Task: find the biaxial strain in the (0001) plane at which the volume per atom of CoNiSi4 (R-3m) reaches 13.50 Å³, within 0.03 Å³. Calculations with vdW-DF-cx in SIESTA answer this. The answer must come from runs at 0, +1, +2 and +3 %, since these are the only settings that can be computed.

A first calculation at 0 % yields 12.97 Å³. The current value is too low, and stretching a crystal usually gives it more volume. The search therefore moves to +1 %. The result there is 13.14 Å³. A linear estimate from the last two runs puts the target at about +3.1 %. The run at +3 %, the closest setting, gives 13.52 Å³. That meets the target within the tolerance. The search stops here after three runs.